Here are 12 crystals of space group P4/mbm. We want one whose density comes to 7.16 g/cm³, within 0.30 g/cm³. Candidates are calculated one after another with r2SCAN in VASP.

Each candidate comes with a known mean atomic mass:

```
candidate	mean atomic mass (u)
FeGePb	112
Sr2MgWO6	48
KSrI3	101
Li2Sc2Sn	45
Hf3C2	112
CrMoO6	30
La2InCu2	104
Zr3Si2	66
Zr3Ga2	83
Sr2TiSnO6	44
Sc2Ag2Sn	85
Rb3SiH7	27
```

In earlier results for crystals of space group P4/mbm, those with a higher mean atomic mass mostly had a higher density. This rule shapes which candidate comes next.

We start with Sr2MgWO6. The calculation gives 6.28 g/cm³.

The result is too low. The next pick is Zr3Si2, with a higher mean atomic mass of 66 u. It returns 5.85 g/cm³.

The result for Zr3Si2 moved away from the target, against the rule of thumb. So the mean atomic mass is not all that counts. The search goes on. Being too low, the value called for a crystal with a higher mean atomic mass. Zr3Ga2, at 83 u, was chosen and gave 6.89 g/cm³.

This crystal is the one the search was looking for.